The task is to find which of 11 crystals that contain nickel has a maximum instantaneous d-shell moment of 0.95 μB, give or take 0.04 μB. Each candidate is calculated in turn with PBEsol+DMFT, using w2dynamics. Before these calculations, each structure was relaxed with another method, r2SCAN. The DMFT results are for the paramagnetic state at 600 K.

For each of the candidates, the maximum lasting d-shell moment is known from previous calculations:

```
candidate	max. lasting moment of a d shell (μB)
NbAl5Ni4 (P4/mmm)	0.072
Ta4NiPt (I422)	0.036
InNiAu2 (P4/mmm)	0.135
InNi3Sn2 (P6/mmm)	0.036
Al5Ni (C2/m)	0.041
Mg4ZnNi3O8 (P-6m2)	1.895
GaNi9Ge2 (P-3m1)	0.128
NbNi4P2 (P4_2/mnm)	0.128
Ba2NiF6 (I4/mmm)	1.927
Fe2NiSe4 (C2/m)	2.004
Ni2Pt2W (C2/m)	0.102
```

For crystals that contain nickel, earlier results suggest a useful rule: where the maximum lasting d-shell moment is larger, the maximum instantaneous d-shell moment is mostly larger too. This helps decide which candidate to try.

For Ba2NiF6, tried first, the maximum instantaneous d-shell moment is 1.95 μB. Too high, so we move to a smaller maximum lasting d-shell moment. The choice is InNiAu2, whose maximum lasting d-shell moment is 0.135 μB, and its result is 0.98 μB. The target of 0.95 μB has now been reached closely enough, and this crystal ends the search after two runs.